Using TASK in GPAW 26.7.0, the minimum direct gap was computed candidate by candidate to find, among 13 crystals that contain boron, one at 3.06 eV within 0.20 eV. Prior to these calculations, the structures were relaxed with r2SCAN. For all candidates, the mean atomic mass was available beforehand and is listed below.

| candidate | structure | mean atomic mass (u) |
|---|---|---|
| B2AsP | P-4m2 | 32 |
| BAs | zinc blende | 43 |
| BP | zinc blende | 21 |
| Sc2BN3 | P6_3mc | 24 |
| BN | zinc blende | 12 |
| BP | wurtzite | 21 |
| GaB2As3 | P3m1 | 53 |
| BSb | zinc blende | 66 |
| B3Sb2As | P3m1 | 58 |
| B2SbAs | P-4m2 | 55 |
| InCu2BTe4 | I-4 | 95 |
| GaBAs2 | P-4m2 | 58 |
| Al2BN3 | P6_3mc | 18 |

Previous results on crystals that contain boron showed the mean atomic mass and the minimum direct gap mostly moving in opposite directions, those with a higher mean atomic mass having a smaller minimum direct gap. This guided the search.

The calculation for InCu2BTe4, the first candidate, yielded 1.39 eV. To raise the result, we selected BSb, whose mean atomic mass of 66 u was lower, and obtained 3.11 eV. This crystal was therefore identified as the one sought, and the search ended after two runs.